Problem: which of 12 crystals that contain thallium has a Debye temperature of 166.71 K, within 6.00 K? I calculate the Debye temperature with MACE-MPA-0 in MACE 0.3.16, one candidate at a time.

Below is the mean atomic mass of every candidate, known before the search.

| candidate | mean atomic mass (u) |
|---|---|
| MnTlF3 (cubic perovskite) | 63.26 |
| Hf2InTlO6 (Amm2) | 77.22 |
| GdZnTl (P6_3/mmc) | 142.34 |
| DyTlTeSe (R3m) | 143.36 |
| Ba2TlRuO6 (Fm-3m) | 67.61 |
| GdTlHg (P6_3/mmc) | 187.41 |
| YTlGe (Cmcm) | 121.97 |
| InTlTe2 (I4/mcm) | 143.60 |
| GaTlCu2S4 (I-42m) | 66.18 |
| TlCuSe2 (P-4m2) | 106.47 |
| LaLuTl2S4 (C2/m) | 106.36 |
| CsTlI2 (P4/mmm) | 147.77 |

Earlier results for crystals that contain thallium show that those with a higher mean atomic mass mostly have a lower Debye temperature. I use this to choose the next candidate.

First I calculate GaTlCu2S4: 256.76 K.

The value is too high, so the next candidate is YTlGe, with a higher mean atomic mass of 121.97 u. It yields 169.16 K.

With this I have found the crystal for the target of 166.71 K after two runs.